The question for this entry: at which strain along [010] under uniaxial stress does the uniaxial stress of NiRuWMo (Pmm2) reach 2.57 GPa, within 0.60 GPa? We answer it with r2SCAN calculations in VASP. Runs are possible only at -1.6, -0.8, +0.8 and +1.6 %.

We start at +1.6 % and get 5.66 GPa.

The value so far is too high. Since more stretching needs more tensile stress, the next setting to try is +0.8 %, which gives 2.84 GPa. That is close enough to 2.57 GPa to count, so the search ends after two runs.